## Band gap among crystals that contain silicon

Goal: among 15 crystals that contain silicon, find one with a band gap of 4.682 eV, within 0.200 eV. Band gap is calculated one candidate at a time with LDA in VASP.

Earlier calculations supply mean nearest-neighbour distance for all candidates, listed below.

| candidate | mean nearest-neighbour distance (Å) |
|---|---|
| Mn2SiO4 (I-42m) | 1.7450 |
| GaSi (NiAs type) | 2.5927 |
| HfSiO4 (I-4m2) | 1.8176 |
| PdPt2Si3 (P4mm) | 2.4250 |
| SiGe3 (C2/m) | 2.3972 |
| TiNi2PdSi4 (Pm) | 2.3628 |
| TiCoSi4 (Amm2) | 2.4114 |
| LaNbSiGeO8 (I-4m2) | 1.7775 |
| NiSi (P4/mmm) | 2.4339 |
| SiGeO4 (P2_1) | 1.6582 |
| Si2GeO6 (C2) | 1.6311 |
| Zn4SiGe3N8 (P1) | 1.8521 |
| SnSiO4 (P321) | 1.7398 |
| ZrHfTi2Si4 (Pm) | 2.5045 |
| SiGe3Sn2 (P3m1) | 2.5301 |

The choice follows a trend seen before in crystals that contain silicon. A larger mean nearest-neighbour distance there mostly means a smaller band gap.

GaSi is run first and gives 0.000 eV. This lies below the target. A crystal with a smaller mean nearest-neighbour distance is tried next: Si2GeO6, at 1.6311 Å. The result is 4.765 eV. Match found after two runs: this is the crystal that was sought.